This section identifies a crystal among 11 crystals of space group R-3m whose elastic constant C11 equals 45 GPa within 9 GPa. Each candidate is calculated in turn with SevenNet-l3i5 in SevenNet.

Earlier calculations give the following values of volume per atom for the candidates.

```
candidate    volume per atom (Å³)
Cu3Ru2                       13.0
Na3LiO2                      19.1
Cu3AuO2                      14.0
Mg3Zn2O5                      9.9
InCuF4                       12.9
Hf2Ga2InN5                   12.6
Mg2AlGa3O8                   10.5
Al4CuRu                      16.9
GaPd3BiS2                    19.2
NiIrSi4                      14.6
Sc2GeTe2Se2                  29.8
```

The choice of candidates follows a trend seen in earlier results for crystals of space group R-3m. In these, a larger volume per atom usually comes with a lower elastic constant C11.

We start with Cu3Ru2 and obtain an elastic constant C11 of 276 GPa. This is too high, so we turn to a crystal with a larger volume per atom: Sc2GeTe2Se2, with a volume per atom of 29.8 Å³, gives 44 GPa. The crystal thus meets the target of 45 GPa, and no further candidate is needed.